Which of 11 crystals of space group Cm has a mean nearest-neighbour distance of 2.46 Å, within 0.03 Å? The mean nearest-neighbour distance is calculated with PBE in VASP, one candidate at a time.

The following table gives the known mean atomic mass of every candidate.

| candidate | mean atomic mass (u) |
|---|---|
| In3PN2 | 67.24 |
| Al7InP4N4 | 30.23 |
| CoPd2Pt | 116.71 |
| Al2GaIn2As4P | 68.40 |
| Al6Sb3AsP2 | 55.34 |
| YZr2Al3Ni3 | 58.71 |
| MgPb4Se2S3 | 110.72 |
| AlGa4Sb4P | 82.39 |
| BeCd3O4 | 51.28 |
| Ga4SbAs5 | 77.53 |
| SbAs3Te5Se | 106.35 |

For crystals of space group Cm, earlier results indicate that the mean nearest-neighbour distance is mostly larger where the mean atomic mass is higher. The choice of candidates follows this trend.

First, BeCd3O4 is calculated. Its mean nearest-neighbour distance is 1.93 Å.

The result falls short of the target. Moving to a higher mean atomic mass, we take SbAs3Te5Se (106.35 u), which gives 2.83 Å.

A straight line through the last two results puts the target at a mean atomic mass of about 83.71 u. Of the remaining crystals, AlGa4Sb4P comes nearest (82.39 u) and gives 2.57 Å.

Linear estimate from the last two results: a mean atomic mass of about 72.25 u. Nearest remaining candidate: Al2GaIn2As4P (68.40 u). Result: 2.49 Å.

This value matches the target of 2.46 Å within the tolerance, so the search ends with this crystal.